# Finding the share of Sc replaced by Pb at which ScSe (rock salt) has a given Debye temperature

Find the share of Sc replaced by Pb for which the Debye temperature of ScSe (rock salt) equals 344 K, within 9 K. The calculations use PET-OMAD-S and run in UPET. A calculation is possible at 0, 25, 75 and 100 %, but at no other setting.

We start at 75 %. The result is 188 K. This is too low. One run does not show which way to go. So a second run is made at 0 %. It gives 349 K.

The result lies within the tolerance. We are done after two runs. Between the runs, interpolation puts the exact value of 344 K at about 2.3 %.